HfWCN (R3m): setting lattice parameter c by pressure

HfWCN (R3m): the pressure that gives a lattice parameter c of 15.314 Å within 0.010 Å is sought. Each run uses PBE in VASP 6.6.1. Only 0, 5, 10 and 15 GPa are open for calculation.

Starting at 0 GPa: 15.490 Å.

Current result: too high. Because pressure usually shortens the lattice parameters, 10 GPa is the setting to try next. The run gives 15.314 Å.

This result is close enough to 15.314 Å, and the search ends.